We search for the biaxial strain in its plane that brings the minimum direct gap of WTeSe (single layer) to 1.22 eV, with a tolerance of 0.01 eV. Each run uses LDA in SIESTA. These calculations start from structures relaxed with PBEsol. The calculations can be set up for the following settings and no others: 0, +0.75, +1.5 and +2.25 %.

The first run, at 0 %, gives 1.49 eV. The first result, taken at an end of the range, was too high. This leaves only one direction open. Running with +1.5 % gives 1.31 eV.

Fitting a straight line to the last two results puts the target near +2.25 %. The run at +2.25 %, the nearest setting, gives 1.22 eV. The result lies within the tolerance, and the target of 1.22 eV is met after three runs.

For reference, the runs described so far appear below in the order they were made.

```
strain (%)  minimum direct gap (eV)
0                              1.49
1.5                            1.31
2.25                           1.22
```